Solving for thickness of a film with (111) faces at a prescribed mean nearest-neighbour distance of SrF2 (fluorite)

The thickness of a film with (111) faces is sought at which the mean nearest-neighbour distance of SrF2 (fluorite) comes to 2.5043 Å, within 0.0010 Å. The mean nearest-neighbour distance is calculated with PET-OMat-S in UPET 0.3.1. Runs can be made only at 6.8, 10.1, 13.5 and 16.9 Å.

At 13.5 Å, the first run gives 2.5225 Å. The result exceeds the target. To find the direction, a second run is made at 16.9 Å, giving 2.5259 Å. The step moved away from the target. Reversing, to 10.1 Å, gives 2.5198 Å. Since the last step did not go far enough, the next run is further on, at 6.8 Å. Result: 2.5041 Å. That meets the target of 2.5043 Å within the tolerance, so no further run is needed.